# Search over biaxial strain in the (100) plane for a wanted effective hole mass of WMoSeS3 (Cm)

At which biaxial strain in the (100) plane does the effective hole mass of WMoSeS3 (Cm) reach 0.82 mₑ within 0.01 mₑ? Determined by calculations with PBE+D3(BJ) in VASP. Of all settings, only -3, -1.5, 0 and +1.5 % can be used for runs.

Starting at 0 %, the result is 0.73 mₑ.

The result is too low, but a single run does not give the direction. At -1.5 %: 0.82 mₑ.

The search is complete after two runs, as this result lies within tolerance.